The question is which of 12 crystals of space group P-3m1 has an elastic constant C33 of 216 GPa, within 10 GPa. The elastic constant C33 is calculated for one candidate at a time with PET-OMat-S in UPET. Earlier calculations already give the mean nearest-neighbour distance for every candidate. These values are collected in the following table.

```
candidate	mean nearest-neighbour distance (Å)
Hf4NbCrN6	2.204
Ti2NbN3	2.141
Co2Ni9Pt	2.480
VCo2Si6	2.327
MnCo2RuGe2	2.477
TaV5Si2C4	2.142
AlWN2	2.069
Gd2O3	2.325
Zr4In2CN	2.504
CaMg2N2	2.228
Ti2Nb4C3	2.170
YAlN2	2.243
```

For crystals of space group P-3m1, earlier results suggest that a larger mean nearest-neighbour distance mostly goes with a lower elastic constant C33, and the choice of candidates follows this.

First candidate: YAlN2, with an elastic constant C33 of 415 GPa. Since the value is too high, a larger mean nearest-neighbour distance is needed. MnCo2RuGe2 has 2.477 Å and gives 254 GPa. Above target. The next choice is Zr4In2CN, with a larger mean nearest-neighbour distance of 2.504 Å, giving 209 GPa. This is the crystal that was looked for, so the search ends here.